The goal is a band gap of 1.26 eV for ZnHgSeS (R3m), give or take 0.01 eV. The question is what biaxial strain in the (0001) plane gets there. We use PBE0 calculations in VASP to find out. A separate method, PBEsol, was used earlier to relax the crystal structures. Runs were possible at a fixed set of settings only. These were -3, -1.5, 0, +1.5 and +3 %.

The first run is at +3 %. It gives 1.48 eV. The search began at an extreme setting. The result came out too high. Only settings on one side can bring it down, so +1.5 % is next. The new value is 1.46 eV. Right direction, too small a step. At 0 %, further on, the result is 1.42 eV.

The value moved toward the target but stopped short. The next run, at −1.5 %, gives 1.36 eV. A linear estimate puts the target at roughly −4.0 %. We try −3 %, the nearest setting, and get 1.26 eV. That is within the tolerance, and the search ends.